Which of 12 crystals of four elements has a maximum zone-centre phonon frequency without LO shift of 577.31 cm⁻¹, within 20.00 cm⁻¹? To find out, the maximum zone-centre phonon frequency without LO shift was calculated for one candidate after another with MACE-MPA-0 in MACE.

The table below lists the mean nearest-neighbour distance of each candidate, taken from earlier calculations.

```
candidate	structure	mean nearest-neighbour distance (Å)
CoNi2Pt3Si3	P3m1	2.325
InB5Sb4N2	P3m1	1.988
Ba3ZnP2O	P4/mmm	2.509
Ca2ZrTiO6	Pmm2	2.010
AlGa2BN4	Cm	1.752
Hf2TiVO8	P2	1.956
AlGaIn2O4	P-3m1	2.080
CaZn2TeS2	Imm2	2.504
Sc2PdSnO6	P-6m2	2.057
ZrHf2CN2	I4/mmm	2.262
Na2ZnGeO4	Pmm2	2.065
Ti4CoNi3Si4	Pm	2.400
```

Earlier results for crystals of four elements show that those with a larger mean nearest-neighbour distance mostly have a lower maximum zone-centre phonon frequency without LO shift, and this was used to guide the choice of candidates. The first candidate is CoNi2Pt3Si3, and its maximum zone-centre phonon frequency without LO shift comes out as 390.19 cm⁻¹. Since the result is too low, I moved to AlGaIn2O4, whose mean nearest-neighbour distance is smaller at 2.080 Å, and this gives 585.34 cm⁻¹. AlGaIn2O4 meets the target with 585.34 cm⁻¹, so the search ended after two runs.